PBEsol calculations in Quantum ESPRESSO, done one candidate at a time, are used to find which of 13 crystals that contain scandium has a volume per atom within 0.40 Å³ of 17.63 Å³. For all candidates, the mean atomic mass is known in advance:

```
candidate   structure  mean atomic mass (u)
ScNi        CsCl type                 51.82
ScTiAl2O6          R3                 24.28
ScZrCo4Si4       Cmmm                 48.43
ScTlSeS          P2/m                 90.09
Y3Sc2GaN6          Cm                 42.53
ScZn        CsCl type                 55.17
LaScAlBiO6         Pm                 51.58
ScAl2GaO6          R3                 26.46
ScGaO3            R3m                 32.54
ScTlF4         P4/mmm                 54.22
Sc2AsP         P4/mmm                 48.95
Sc4S3N          Pm-3m                 36.25
ScGaInN3         I4mm                 45.25
```

We can use a trend from earlier results for crystals that contain scandium: those with a higher mean atomic mass mostly show a larger volume per atom.

Starting with ScGaO3, we obtain 11.51 Å³. The result is too low. Going to a higher mean atomic mass leads us to ScZn (mean atomic mass 55.17 u), with a result of 17.88 Å³. This crystal meets the target within the tolerance, and no further candidates need to be checked.